For Mg2Zn3O5 (Cm), the volume per atom should come to 11.65 Å³, within 0.01 Å³. Calculations with rigid-ion Morse in LAMMPS 22 Jul 2025 determine the biaxial strain in the (001) plane needed. Calculations are available only at the following settings: -2.4, -1.2, 0, +1.2 and +2.4 %.

Starting at 0 %, the run gives 11.84 Å³. So far the result is too high. It is known that stretching a crystal usually gives it more volume. The search therefore continues with -1.2 % and obtains 11.75 Å³. From the last two runs, a linear estimate gives about -2.5 %. The closest available setting, -2.4 %, yields 11.65 Å³. This meets the target: at -2.4 % the value is 11.65 Å³, after three runs.

The table below lists every run described above, in the order in which it was made.

| strain (%) | volume per atom (Å³) |
|---|---|
| 0 | 11.84 |
| -1.2 | 11.75 |
| -2.4 | 11.65 |